This section finds the pressure giving Nd2TiZnO6 (P4/mmm) a density of 7.082 g/cm³, within 0.030 g/cm³, using PBEsol calculations in VASP. No runs are provided outside the set 0, 5, 10 and 15 GPa.

Run 1: 15 GPa, result 7.604 g/cm³. 10 GPa is chosen next. The value so far is too high, and pressure raises the density. The run with 10 GPa gives 7.444 g/cm³.

A straight line through the last two runs reaches the target at about −1.3 GPa. The nearest available setting is 0 GPa, which gives 7.099 g/cm³. This is within the tolerance, and the search ends.